A crystal with a set ionisation energy, sought among films with (11-20) faces

Which of 14 films with (11-20) faces has an ionisation energy of 5.476 eV, to within 0.090 eV? To answer this, the ionisation energy is calculated for one candidate at a time, with HSE06 in VASP 6.6.1. Before these calculations, the structures were relaxed with PBE. Earlier calculations give the band gap for every candidate, as set out in the following table.

```
candidate,crystal structure,film,band gap (eV)
In6BiSb3As2(11-20),–,"7 Å, As at the surface",0.8
GaInP2(11-20),P3m1,4.0 Å,2.7
Cd2HgSeS2(11-20),P3m1,6.4 Å,2.2
In2BiSb(11-20),R3m,7.2 Å,0.7
SiSnC2(11-20),P6_3mc,8.4 Å,1.1
ScAgS2(11-20),R3m,5.6 Å,2.8
YAl3N4(11-20),P3m1,4.9 Å,2.6
InCuSeS(11-20),R3m,8.0 Å,1.2
Mg4TeSe3(11-20),R3m,4.3 Å,3.7
Na3BrCl2(11-20),P-6m2,6.0 Å,5.1
K4BeAsP(11-20),R3m,5.7 Å,0.9
ZnHgSeS(11-20),P3m1,4.1 Å,3.0
CdHgTeSe(11-20),R3m,9.1 Å,1.6
TiSiC2(11-20),P3m1,4.8 Å,0.5
```

For films with (11-20) faces, previous results indicate that the ionisation energy is mostly higher where the band gap is larger. The search makes use of this when choosing the next crystal. For the first candidate, GaInP2(11-20), the ionisation energy comes out at 6.135 eV. That is too high, so the next candidate is a crystal with a smaller band gap: Cd2HgSeS2(11-20), whose band gap is 2.2 eV. It gives 6.268 eV. The result for Cd2HgSeS2(11-20) runs against the expected tendency and moves away from the target. Other things besides band gap must play a part, so the search continues. Since the value exceeds the target, the next candidate should have a smaller band gap. This is InCuSeS(11-20), at 1.2 eV, which yields 5.446 eV. The result fits the target, so this is the crystal in question. In all, three runs were made.